Selection from films with (110) faces by ionisation energy

Calculations with PBE in SIESTA 5.4.2 are performed on one candidate at a time to find which of 9 films with (110) faces has an ionisation energy of 3.19 eV, within 0.10 eV.

The following table lists the candidates together with their band gap, taken from earlier calculations.

```
candidate,crystal structure,film,band gap (eV)
Ba2YTaO6(110),Fm-3m,12.0 Å,2.714
BN(110),zinc blende,5.1 Å,2.524
HfTiO4(110),I4_1/amd,9.6 Å,3.103
CaS(110),rock salt,10.0 Å,1.942
V2Cd2O7(110),C2/m,11.1 Å,2.614
ZnS(110),–,"10 Å, S at the surface",2.554
TiC(110),zinc blende,14.9 Å,0.159
SiGe(110),zinc blende,"15.8 Å, H-capped",0.995
ZrO2(110),I4_1/amd,5.6 Å,3.823
```

For films with (110) faces, it is known from earlier results that the ionisation energy is mostly higher where the band gap is larger. This relation served as a guide in the search.

The first candidate is ZrO2(110), for which an ionisation energy of 6.48 eV is obtained.

To lower the result, a crystal with a smaller band gap is selected: SiGe(110) (0.995 eV). Its calculation yields 4.41 eV.

The result lies above the target. Accordingly, TiC(110), whose band gap of 0.159 eV is smaller, is calculated next and gives 3.13 eV.

The search ends with TiC(110), whose value of 3.13 eV satisfies the target, after three runs.